At which share of Hf replaced by Ti does the band gap of HfSe2 (Pca2_1) reach 1.14 eV, within 0.04 eV? To answer this, calculations with r2SCAN in VASP are run at several settings. The settings available for the runs are limited to 0, 25, 50, 75 and 100 %.

We begin at 25 %, where the calculation yields 0.63 eV. Because the value falls short of the target and one point alone does not reveal the trend, we add a run at 0 %, which yields 1.14 eV. Since this is within the tolerance, no further runs are needed, and the search ends after two runs.